For In4Te2SeS (P3m1), we search for the biaxial strain in the (0001) plane that brings the mean nearest-neighbour distance to 2.700 Å within 0.001 Å. Each run is a PBE+D3(BJ) calculation in VASP 6.6.1. Only the settings -3, -2, -1 and 0 % can be computed, and the search is restricted to these values.

We start at 0 % and obtain 2.722 Å. The result so far is too high, and stretching a crystal usually moves its atoms apart. On that basis the search continues with -1 %, which returns 2.715 Å. The last two points, joined by a straight line, suggest about -3.1 %. We take the nearest available setting, -3 %, which gives 2.700 Å. That is close enough to the target of 2.700 Å, and the search stops after three runs.